The aim is to find the biaxial strain in the (0001) plane at which AlGaInP3 (P3m1) has a volume per atom of 21.552 Å³ to within 0.060 Å³, using PBEsol in CP2K 2026.2. Calculations can only be run at the following settings: -2, -1, 0, +1 and +2 %.

At +2 % the result is 22.872 Å³. So far the result is too high, and stretching a crystal usually gives it more volume. That points to +1 %, which gives 22.540 Å³. From the last two runs, a linear estimate gives roughly −2.0 %. The run at −2 %, the closest available, yields 21.582 Å³. That meets the tolerance, and the search finishes after three runs.